For ZnBeS2 (P-4m2), which pressure brings the lattice parameter c to 5.181 Å, within 0.005 Å? We calculate it with PET-OMat-S, using UPET. Only 0, 1.5, 3 and 6 GPa are possible settings for a run here.

At 1.5 GPa the result is 5.192 Å. So far the result is too high. The physics helps here: pressure usually shortens the lattice parameters. Following that, we run 3 GPa and obtain 5.165 Å. The target 5.181 Å falls between the results for 1.5 GPa and 3 GPa, which sit next to each other in the list of settings. Both miss the tolerance. The best we can do is 1.5 GPa, with 5.192 Å. Interpolating linearly, the target would be hit at about 2.1 GPa.